The task is to find, among 11 sheets that contain selenium, a crystal whose minimum direct gap is 1.9 eV to within 0.1 eV. I run r2SCAN+D3(BJ) calculations in VASP 6.6.1 for one candidate after another.

I start from the mean nearest-neighbour distance of each candidate, known from earlier calculations:

```
candidate            form  mean nearest-neighbour distance (Å)
WSe2             2 layers                                 2.53
Hf3SeS5      single layer                                 2.55
Ga2Se5       single layer                                 2.42
AgBiP2Se6        2 layers                                 2.32
PtSeS            4 layers                                 2.44
Pt2Sn2SeS7       2 layers                                 2.45
InBiTe2Se    single layer                                 2.95
NbRhTe2Se2   single layer                                 2.57
ScSb3Te2Se4  single layer                                 2.78
GeSn3Se8         2 layers                                 2.65
Mo4Te2SeS5   single layer                                 2.46
```

Within sheets that contain selenium, the earlier data show that a larger mean nearest-neighbour distance usually means a smaller minimum direct gap. This guides which crystal I look at next.

1. I begin the search with Mo4Te2SeS5 and obtain a minimum direct gap of 1.5 eV.
2. To bring the value up, I go to a crystal with a smaller mean nearest-neighbour distance: AgBiP2Se6 (2.32 Å). It gives 1.9 eV.

This candidate is the one I wanted, found after two runs.